**Searching crystals of space group P4mm that contain oxygen for a wanted band gap**

I looked for a crystal among 15 crystals of space group P4mm that contain oxygen with a band gap of 3.038 eV within 0.100 eV, calculating one candidate at a time with r2SCAN in VASP 6.6.1.

The formation energy for each candidate, from earlier calculations:

| candidate | formation energy (eV/atom) |
|---|---|
| Sr2NbPbO6 | -2.545 |
| BaSrPb2O6 | -1.889 |
| ZrNbPb2O6 | -2.465 |
| NbInAg2O5 | -1.453 |
| VInAg2O5 | -1.200 |
| LaCu2BiSe2O2 | -1.493 |
| MgZnO2 | -2.300 |
| BaCaZrTiO6 | -3.483 |
| WMoP2O10 | -2.277 |
| LaLuCu2Te2O2 | -2.023 |
| CaZrPb2O6 | -2.271 |
| Ti2SnPb3O9 | -2.245 |
| Sr2ZrTiO6 | -3.539 |
| BaSrZrHfO6 | -3.680 |
| CaSnO3 | -2.408 |

Earlier results for crystals of space group P4mm that contain oxygen point to a rule that holds for most of them: a higher formation energy goes with a smaller band gap. The candidates were picked on that basis. For NbInAg2O5, the first candidate, the result is 0.224 eV. Since the value is too low, the next choice is BaCaZrTiO6, whose formation energy is lower at -3.483 eV/atom. The result is 2.015 eV. Too low. I moved to a lower formation energy with BaSrZrHfO6 (-3.680 eV/atom), which gives 3.922 eV. A straight line through the last two results puts the target at a formation energy of about -3.589 eV/atom. Of those left, Sr2ZrTiO6 comes nearest (-3.539 eV/atom), and it gives 2.989 eV. This is the crystal I was looking for, so the search ends here.